### MgGe2PbN4 (Cm): minimum direct gap against pressure

Question: at which pressure does the minimum direct gap of MgGe2PbN4 (Cm) reach 1.086 eV, within 0.003 eV? Calculations with PBE+D3 in CP2K 2026.2 answer it. Calculations can be done at 0, 2.5, 5, 7.5 and 10 GPa and at no other settings.

Starting at 7.5 GPa gives 1.080 eV. Too low. One run gives no direction, so the second is at 2.5 GPa, giving 1.106 eV. The results at 2.5 GPa and 7.5 GPa bracket the target. The next run, at 5 GPa, gives 1.087 eV. With this result inside the tolerance, the search is complete. Exactly 1.086 eV would lie at about 5.36 GPa, interpolated between runs.